Which of 15 crystals that contain tungsten has a mean nearest-neighbour distance of 2.53 Å, within 0.03 Å? We calculate the mean nearest-neighbour distance for one candidate at a time, with PBE in VASP. The mean atomic mass of every candidate is already known. The table lists it.

```
candidate   structure  mean atomic mass (u)
Sr2WO5           Pnma                 54.88
ZrAg2WS6           R3                 68.32
NbWO4            Pmmm                 56.79
Sc3Ga3WO12         R3                 37.89
CrWO2             P-6                 66.96
TaCoW            P3m1                141.24
Nb2WMo3          P3m1                109.58
HfMnW            Imma                139.09
TiCo6W         P4/mmm                 73.16
MnW              R-3m                119.39
KW3             Fm-3m                147.65
W2MoSi3Ge3         Cm                 85.09
TiW3Si8          Immm                 68.67
Li6WSnS8        P-42m                 37.54
CoNi3W8         Pm-3m                142.14
```

Among crystals that contain tungsten, a higher mean atomic mass mostly goes with a larger mean nearest-neighbour distance, as earlier results show. This guides our next pick.

Sr2WO5 goes first. It gives 2.06 Å. Too low. MnW has a higher mean atomic mass, 119.39 u. Its result is 2.65 Å. We draw a straight line through the last two points. It predicts the target near a mean atomic mass of 106.27 u. The closest remaining candidate is Nb2WMo3 (109.58 u). Its result is 2.77 Å. The result for Nb2WMo3 moves away from the target. This goes against the rule of thumb. So the mean atomic mass is not all that counts. The search goes on. We need a lower value, so we move to a lower mean atomic mass. TiCo6W has 73.16 u and gives 2.52 Å. This crystal meets the target. No further calculation is needed.